Using rev-vdW-DF2 in CP2K 2026.2, I look for the thickness of a hydrogen-capped film with (110) faces at which Si2Sn (Imma) reaches a minimum direct gap of 2.03 eV, within 0.07 eV. All calculations start from structures relaxed with PBE. The settings I can compute are limited to 3.9, 5.8, 7.7 and 9.7 Å.

My first run is at 5.8 Å. It gives 2.74 eV. Too high so far. I probe 3.9 Å to see which way the value moves, and obtain 3.06 eV.

The last step went the wrong way, so I try 9.7 Å, on the other side. It gives 1.62 eV. Runs at 5.8 Å and 9.7 Å enclose the target, so I go to 7.7 Å. It gives 2.01 eV. That is within the tolerance, so the search ends here.